The question is which biaxial strain in the (001) plane brings the in-plane stress of Ca3PCl3 (Pm-3m) to 3.02 GPa, within 0.30 GPa. Calculations with PBEsol in VASP answer it. Runs are possible only at -3, -1.5, +1.5 and +3 %.

The first run, at -1.5 %, gives -1.88 GPa. The value so far is too low. It is known that more stretching needs more tensile stress. This points to +3 %. The run there gave 2.82 GPa. The result lies within the tolerance. No further runs are needed.